### Which of the crystals that contain strontium has the wanted elastic constant C13?

Here the question was which of 10 crystals that contain strontium reaches an elastic constant C13 of 76.9 GPa, to within 3.0 GPa. The candidates were done one after another with r2SCAN in VASP. The table below lists the formation energy for each candidate, as known from earlier calculations.

<table>
<tr><th>candidate</th><th>structure</th><th>formation energy (eV/atom)</th></tr>
<tr><td>SrSn2</td><td>P6/mmm</td><td>-0.47</td></tr>
<tr><td>SrSi2Ge2</td><td>P-3m1</td><td>-0.13</td></tr>
<tr><td>Sr6SiGeO2</td><td>P4/mmm</td><td>-1.54</td></tr>
<tr><td>SrIn2</td><td>P6/mmm</td><td>-0.54</td></tr>
<tr><td>SrC2</td><td>I4/mmm</td><td>-0.22</td></tr>
<tr><td>SrCd2Sb2</td><td>P-3m1</td><td>-0.65</td></tr>
<tr><td>SrCd2P2</td><td>P-3m1</td><td>-0.74</td></tr>
<tr><td>SrNi2O6</td><td>P-31m</td><td>-1.19</td></tr>
<tr><td>Sr2Ti2O5</td><td>P4/mmm</td><td>-3.22</td></tr>
<tr><td>BaSrZr2O6</td><td>P4/mmm</td><td>-3.62</td></tr>
</table>

Earlier results for crystals that contain strontium show that those with a higher formation energy mostly have a lower elastic constant C13. That gives a sensible way to choose which candidate to try.

For the first run I took SrSn2, and the result is 12.9 GPa. Too low, so the next choice is a crystal whose formation energy is lower. That is BaSrZr2O6, at -3.62 eV/atom, and it comes out at 81.2 GPa. A straight line through the last two results puts the target at a formation energy of about -3.42 eV/atom. Of the crystals left, Sr2Ti2O5 comes nearest (-3.22 eV/atom), and it gives 75.0 GPa. This is close enough to the target of 76.9 GPa, so the search ends here, after three runs.